The task is to pick from 8 films that contain cobalt the one whose electron affinity is 4.132 eV, to within 0.050 eV. Each candidate in turn is calculated with PBEsol, using VASP. From earlier calculations, the candidates have these mean nearest-neighbour distances:

| candidate | crystal structure | film | mean nearest-neighbour distance (Å) |
|---|---|---|---|
| Y2CoAgSb2(11-20) | R3m | 4.6 Å | 2.5886 |
| TiCoBi(110) | half-Heusler | 6.3 Å | 2.4711 |
| Hf2CoAuSn2(11-20) | R3m | 4.4 Å | 2.4986 |
| CdCoF4(010) | Cmmm | 6.9 Å | 2.0666 |
| LiCo2AgO4(010) | C2/m | 5.7 Å | 1.8916 |
| Co2SbAsSe2(001) | P2_1 | 11.6 Å | 2.3346 |
| CoIrSi2(100) | P2_1 | 4.6 Å | 2.3259 |
| CoNiB2(110) | Amm2 | 4.1 Å | 1.8858 |

A guide for films that contain cobalt: when the mean nearest-neighbour distance is larger, the electron affinity is mostly smaller. Earlier results show this.

The first calculation, for CoNiB2(110), gives an electron affinity of 5.366 eV. Since the value is too high, the next candidate has a larger mean nearest-neighbour distance. That is Co2SbAsSe2(001), with 2.3346 Å. Its result is 4.628 eV. We need to come down, so we choose Hf2CoAuSn2(11-20), whose mean nearest-neighbour distance is larger, at 2.4986 Å. This gives 4.046 eV. Assuming a straight line through the last two results, the target lies at a mean nearest-neighbour distance of about 2.4744 Å. We pick TiCoBi(110), whose mean nearest-neighbour distance of 2.4711 Å is closest, and get 4.161 eV. This is the crystal we looked for.